Adjusting thickness of a film with (010) faces to reach a specified mean nearest-neighbour distance in ScCu (Cmcm)

The aim is to find the thickness of a film with (010) faces at which ScCu (Cmcm) has a mean nearest-neighbour distance of 2.618 Å, within 0.001 Å. Each run is a PET-OMAD-S calculation in UPET. No settings other than 4.9, 9.9, 14.8 and 19.8 Å can be run.

Starting at 14.8 Å gives 2.627 Å. This is above the target. One run does not show which way to go, so a second run is made at 9.9 Å. It gives 2.619 Å. This is within the tolerance, and the search ends after two runs.